Finding the share of Al replaced by Ga that gives MgAl2O4 (spinel) the wanted longitudinal speed of sound

This entry tracks the search for the share of Al replaced by Ga that brings the longitudinal speed of sound of MgAl2O4 (spinel) to 9.198 km/s, within 0.100 km/s, using r2SCAN calculations in VASP 6.6.1. Keep in mind that results exist only at 0, 25, 50, 75 and 100 %.

At 75 %, the first result is 8.044 km/s.

This is too low. A single run can't tell us which way to move, so the next run is at 25 %, giving 9.149 km/s. That is within the tolerance, so the search stops here.